## Candidates with a given elastic constant C11 from crystals that contain cadmium

The target is an elastic constant C11 of 38 GPa, with a tolerance of 6 GPa, among 14 crystals that contain cadmium. Each candidate is calculated in turn with SevenNet-0 in SevenNet.

Earlier calculations give the mean nearest-neighbour distance for every candidate, as listed here.

```
candidate	structure	mean nearest-neighbour distance (Å)
MgZnCd2O4	P4/mmm	2.29
In2CdSnO6	P-6m2	2.10
Ba3Mg2CdB3O9F3	R3	1.78
Li2CdSi	Heusler	2.74
ZnCd2HgS4	P3m1	2.50
ScCd	CsCl type	3.07
Zn4CdO5	R3m	2.01
CdAg	CsCl type	2.94
RbCdF3	cubic perovskite	2.44
ScGaCdC2	P-4m2	2.30
MgCdTe2	P-4m2	2.83
LaGaCd	P-6m2	2.98
TiCdSO2	P4/mmm	2.19
Cd4Ag5	I4/mmm	2.93
```

Among crystals that contain cadmium, a larger mean nearest-neighbour distance has mostly gone with a lower elastic constant C11 in earlier results, and the search uses this as a guide. A first calculation for Ba3Mg2CdB3O9F3 yields an elastic constant C11 of 111 GPa. Since the value is above the target, a candidate with a larger mean nearest-neighbour distance is chosen: In2CdSnO6, at 2.10 Å. Its result is 163 GPa. Contrary to the rule of thumb, In2CdSnO6 took the value further from the target. Clearly mean nearest-neighbour distance does not decide everything, and the search continues. Since the value is above the target, a candidate with a larger mean nearest-neighbour distance is chosen: Li2CdSi, at 2.74 Å. Its result is 36 GPa. This is the crystal that was looked for, so the search ends here.